At which biaxial strain in the (0001) plane does the minimum direct gap of Y2O3 (P-3m1) come to 5.183 eV? The answer is found by calculations with r2SCAN in the unnamed plane-wave code. A deviation of up to 0.008 eV is accepted. Only the settings 0, +0.8, +1.6 and +2.4 % are available for runs.

The starting setting is 0 %. The calculated value there is 5.200 eV.

With +0.8 %, the second run gives 5.180 eV. It is chosen because the first run, made at the end of the range, gave a value that is too high. Only one side of the range was left to search. The result is close enough to the target. The search finishes after two runs.